# Target density search in crystals of space group P-3m1

Goal: among 10 crystals of space group P-3m1, find one with a density of 10.588 g/cm³ within 0.300 g/cm³. Each candidate is calculated in turn with PET-MAD-S 1.6 using UPET. Already known for every candidate is its mean atomic mass, given here.

\begin{tabular}{lr}
\hline
candidate & mean atomic mass (u) \\
\hline
Hf2NbN3 & 82.0 \\
CaBe2P2 & 24.0 \\
AlIn2SbP2 & 73.4 \\
Lu2ScTl9 & 186.2 \\
Zr4Mo2BN & 72.7 \\
BaCd2Sb2 & 121.1 \\
Au5Pd3Sn8 & 140.9 \\
Rb4VGaF12 & 38.4 \\
Ba2Ag2BiAs & 129.1 \\
Zr2MoN3 & 53.4 \\
\hline
\end{tabular}

Earlier results for crystals of space group P-3m1 show that those with a higher mean atomic mass mostly have a higher density. This guides the choice.

For Zr4Mo2BN, the first candidate, the density is 7.299 g/cm³. Since the result falls short of the target, BaCd2Sb2 follows, with a higher mean atomic mass of 121.1 u, and yields 6.151 g/cm³. The result for BaCd2Sb2 moved away from the target, against the rule of thumb, so mean atomic mass is not all that counts. The search goes on. Since the result falls short of the target, Lu2ScTl9 follows, with a higher mean atomic mass of 186.2 u, and yields 12.206 g/cm³. Too high. Turning to a lower mean atomic mass, the next candidate is Au5Pd3Sn8 (140.9 u), which gives 10.742 g/cm³. This crystal is the one sought, matching 10.588 g/cm³. The search ends after four runs.